### Search over biaxial strain in the (0001) plane for a target density in Ca3SiGe5 (R3)

For Ca3SiGe5 (R3), we vary the biaxial strain in the (0001) plane until the density matches 4.07 g/cm³ within 0.01 g/cm³. All runs use PBE in GPAW. The available settings are limited to -2.4, -1.6, -0.8 and 0 %.

A first run at -1.6 % gives a value of 4.11 g/cm³. The current value is too high. Since stretching a crystal usually lowers its density, the next run uses -0.8 % and gives 4.07 g/cm³. This satisfies the tolerance, and the search concludes.